Finding the biaxial strain in the (0001) plane that sets the volume per atom of SiO2 (P3_121)

The task is to find the biaxial strain in the (0001) plane at which SiO2 (P3_121) has a volume per atom of 12.638 Å³, within 0.030 Å³. Each trial is a PBEsol calculation in ABINIT 10.8.3. We are restricted to the settings -3, -2, -1 and 0 %, since runs are possible at these and at no others.

At 0 % the calculation gives 12.876 Å³. Our value is too high at this stage. Since stretching a crystal usually gives it more volume, the next setting to try is -2 %, and it gives 12.407 Å³. A straight line through the last two runs reaches the target at about -1.0 %. The nearest available setting is -1 %, which gives 12.627 Å³. That result is close enough to the target of 12.638 Å³, and the search ends after three runs.